Search for the biaxial strain in the (001) plane that gives MgO2 (Pa-3) a target minimum optical phonon frequency

Target: a minimum optical phonon frequency of 214.0 cm⁻¹ for MgO2 (Pa-3), within 0.9 cm⁻¹, reached by adjusting the biaxial strain in the (001) plane. Each run is a PBEsol calculation in VASP. Only the settings -4.5, -3, -1.5 and 0 % can be used for runs.

First, 0 % is tried, giving 217.3 cm⁻¹.
An extreme setting was used first and produced a result above the target. Only one side of the range is left to search. −1.5 % gave 213.6 cm⁻¹.
This is close enough to the target. The search was completed in two runs.
By interpolation, the exact target of 214.0 cm⁻¹ corresponds to about −1.34 %.